Which of 11 films with (001) faces that contain oxygen has an ionisation energy of 7.2 eV, within 0.1 eV? I calculated the ionisation energy with PBEsol in GPAW, one candidate at a time. The geometries were relaxed beforehand, using PBE. Earlier calculations already give the band gap of each candidate, and I have collected them in the table below.

```
candidate	crystal structure	film	band gap (eV)
KIO4(001)	I4_1/a	13.0 Å	2.6
ZrO2(001)	P2_1/c	10.6 Å	3.7
SiGeO4(001)	P2_1/c	9.4 Å	2.6
LiO2(001)	Pnnm	5.3 Å	0.4
MgTi2O5(001)	Cmcm	10.1 Å	2.2
TiGe2O6(001)	C2	17.6 Å	3.9
Ti2Ge3O10(001)	–	7 Å, Ti at the surface	1.4
Zr3Ti3Se4O8(001)	–	8 Å, Se at the surface	1.0
Ge3SeO5(001)	–	11 Å, Se at the surface	1.3
LiInO2(001)	I4_1/amd	9.5 Å	0.9
TaNO(001)	P2_1/c	10.3 Å	1.8
```

To pick the next candidate, I leaned on a pattern seen in earlier results for films with (001) faces that contain oxygen: where the band gap is larger, the ionisation energy is mostly higher as well.

First up is Ti2Ge3O10(001), with an ionisation energy of 5.4 eV. The result is below the target, so I picked ZrO2(001), whose band gap is larger at 3.7 eV. It gives 7.2 eV. That meets the target of 7.2 eV, so this crystal is the one.